Locating a target minimum direct gap among crystals of space group I-4

Which of 10 crystals of space group I-4 has a minimum direct gap of 0.79 eV, within 0.10 eV? The minimum direct gap is calculated with LDA in VASP 6.6.1 for one candidate at a time. The structures entering these calculations are those obtained earlier by relaxation with r2SCAN. The search can draw on the mean atomic mass of each candidate, already known and given in the table below.

| candidate | mean atomic mass (u) |
|---|---|
| BaZrHfPbO6 | 71.0 |
| ZrSnSe4 | 87.6 |
| Ga2HgSe4 | 93.7 |
| BaZrHfSnO6 | 62.2 |
| BaMgZrHfO6 | 52.7 |
| ZnIn2Se4 | 87.3 |
| Cd2SiSnP4 | 61.9 |
| Si5GeN8 | 23.2 |
| BaCaZrHfO6 | 54.3 |
| HfSi4C5 | 35.1 |

Previous results for crystals of space group I-4 show mean atomic mass and minimum direct gap mostly moving in opposite directions, those with a higher mean atomic mass having a smaller minimum direct gap. This guides the selection.

For BaZrHfPbO6, the first candidate, the calculated minimum direct gap is 3.32 eV.

Since the value is too high, ZrSnSe4 is chosen next for its higher mean atomic mass of 87.6 u. It yields 1.03 eV.

The result is too high. The next candidate therefore has a higher mean atomic mass: Ga2HgSe4, at 93.7 u, which gives 0.82 eV.

The value of 0.82 eV for Ga2HgSe4 meets the target, and the search ends after three runs.